We have 10 crystals that contain zinc and want one whose longitudinal speed of sound is 4.6 km/s, give or take 0.1 km/s. The longitudinal speed of sound is calculated with UPET at the PET-MAD-S 1.6 level, one crystal at a time.

We can make use of the mean atomic mass, which is known for every candidate and given in this table.

```
candidate           mean atomic mass (u)
Zn2Ag3 (R-3m)                         91
Zn5Cd2Te7 (R3m)                      103
Mg3Zn3SeS5 (P3m1)                     42
Zn2GaIn3Te8 (C2)                     112
Zn5Cd2S7 (R3m)                        55
ZnHg3Te3Se (R3m)                     141
SrZnSi3 (I4mm)                        47
Mg3Zn3Se2S4 (R3)                      46
Mg3ZnCd2Se3S3 (Cm)                    58
Mg2ZnCdS4 (I-42m)                     44
```

For crystals that contain zinc, earlier results suggest that the longitudinal speed of sound is mostly lower where the mean atomic mass is higher. This is our guide in choosing the next candidate.

The search starts with Zn2Ag3, for which we obtain 3.6 km/s.

We are below the target, so we go to Zn5Cd2S7, whose mean atomic mass is lower at 55 u. This gives 4.9 km/s.

The last two results define a straight line that reaches the target at a mean atomic mass of about 63 u. Mg3ZnCd2Se3S3, with 58 u, is the closest of the remaining crystals, and it gives 4.6 km/s.

That is close enough to the target of 4.6 km/s, so the search ends with this crystal.